### Thickness of a film with (11-20) faces as a route to a target mean nearest-neighbour distance in AlBPN (P3m1)

The question is at which thickness of a film with (11-20) faces the mean nearest-neighbour distance of AlBPN (P3m1) reaches 1.7258 Å, within 0.0020 Å. Calculations with r2SCAN in VASP answer it. Calculations are available only at 6.3, 7.9, 9.5 and 11.1 Å, so the answer must be chosen from these settings.

A first calculation at 7.9 Å yields 1.7087 Å. The value is too low so far, and the direction of change is not yet known, so 6.3 Å is tried next. The result is 1.6929 Å. Because the value moved the wrong way, the direction is reversed and 11.1 Å is tried, giving 1.7251 Å. This agrees with the target of 1.7258 Å within the tolerance, so the search ends after three runs.

The following table summarizes every run in the sequence in which it was carried out.

\begin{tabular}{lr}
\hline
thickness (Å) & mean nearest-neighbour distance (Å) \\
\hline
7.9 & 1.7087 \\
6.3 & 1.6929 \\
11.1 & 1.7251 \\
\hline
\end{tabular}